### Finding the biaxial strain in its plane at which InSbTe3 (single layer) reaches the wanted mean nearest-neighbour distance

The task is to find the biaxial strain in its plane giving InSbTe3 (single layer) a mean nearest-neighbour distance of 3.008 Å, to within 0.002 Å. Runs are done with SevenNet-l3i5 in SevenNet. At present, runs can be done only at -2, -1, 0, +1 and +2 %.

We start at 0 % and obtain 2.999 Å. So far the result is too low, and stretching a crystal usually moves its atoms apart. The search therefore moves to +1 %, giving 3.007 Å. The target, 3.008 Å, is met within tolerance. Search complete.